Among 9 crystals that contain platinum, which has a volume per atom of 20.01 Å³, within 0.30 Å³? To find out, we calculated the volume per atom of one candidate at a time with MACE-MPA-0 in MACE.

For all candidates, the mean atomic mass is already known. The values are given in the following table.

```json
[
  {"candidate": "NiPtRuSi6", "structure": "Imm2", "mean atomic mass (u)": 58.2},
  {"candidate": "CoNiPt2Si2", "structure": "R3m", "mean atomic mass (u)": 94.0},
  {"candidate": "Co6PdPtSi8", "structure": "R3", "mean atomic mass (u)": 55.0},
  {"candidate": "ZrPtGe", "structure": "half-Heusler", "mean atomic mass (u)": 119.6},
  {"candidate": "MnPtBi", "structure": "P4_2/mmc", "mean atomic mass (u)": 153.0},
  {"candidate": "HgPt3O6", "structure": "Cmmm", "mean atomic mass (u)": 88.2},
  {"candidate": "CaPt5", "structure": "P6/mmm", "mean atomic mass (u)": 169.2},
  {"candidate": "Fe2Co3Pt3", "structure": "P4mm", "mean atomic mass (u)": 109.2},
  {"candidate": "PdPtIr2Si2Ge2", "structure": "Pm", "mean atomic mass (u)": 110.9}
]
```

For crystals that contain platinum, earlier results indicate that the volume per atom is mostly larger where the mean atomic mass is higher. The choice of candidates follows this trend.

The first candidate is MnPtBi, whose volume per atom comes out as 22.12 Å³. Too high a value calls for a lower mean atomic mass. The next candidate is ZrPtGe, at 119.6 u, and it gives 19.82 Å³. The search is complete: this is the crystal being looked for.